Search among crystals of space group P2_1/c that contain phosphorus for a given minimum direct gap

We search 8 crystals of space group P2_1/c that contain phosphorus for a minimum direct gap of 1.404 eV, within 0.030 eV. One candidate is calculated at a time, with HSE06 in VASP 6.6.1. Before these calculations, all structures had been relaxed with r2SCAN. Each candidate's mean atomic mass is already known. It is listed below.

| candidate | mean atomic mass (u) |
|---|---|
| IrP2 | 85 |
| AuP2 | 86 |
| CuP2 | 42 |
| RuP4 | 45 |
| AgP2 | 57 |
| HgP2 | 88 |
| CdP2 | 58 |
| ZnP2 | 42 |

For crystals of space group P2_1/c that contain phosphorus, earlier results link the two properties. Those with a higher mean atomic mass mostly have a smaller minimum direct gap. The next candidate is chosen on this basis. First candidate: CuP2. Result: 1.588 eV. The result is above the target. Next is RuP4, whose mean atomic mass is higher, at 45 u. It gives 1.667 eV. Against the rule of thumb, RuP4 moved away from the target. Other factors than mean atomic mass matter too. We go on. Since the result is too high, the next candidate has a higher mean atomic mass. For CdP2 (58 u), we obtain 1.238 eV. The last two results give a linear estimate: a mean atomic mass of about 53 u. Of the candidates left, AgP2 is closest, at 57 u. It gives 1.385 eV. This is the crystal the search looked for.